### Search among crystals with the Heusler structure for a crystal with a set density

Among 9 crystals with the Heusler structure, a crystal with a density of 11.14 g/cm³, within 0.20 g/cm³, is sought. Candidates are calculated one after the other with PBE in CP2K.

The table below lists the known mean atomic mass of each candidate.

```
candidate  mean atomic mass (u)
TiNbMo2                    83.2
Zn2AgAu                   108.9
LaMgHg2                   141.1
VAlOs2                    114.6
NbAlMo2                    77.9
TaAlOs2                   147.1
LiTa2Mo                   116.2
AgAuPd2                   129.4
NbAlOs2                   125.1
```

For crystals with the Heusler structure, it is known from earlier results that a higher mean atomic mass mostly goes with a higher density. Candidates are chosen with this in mind.

1. A first calculation was made for TiNbMo2, giving 8.40 g/cm³.
2. Since the result was too low, Zn2AgAu was chosen next for its higher mean atomic mass of 108.9 u. A value of 11.24 g/cm³ was obtained.

This is the crystal that was looked for, and no further candidates are examined. In total, two runs were required.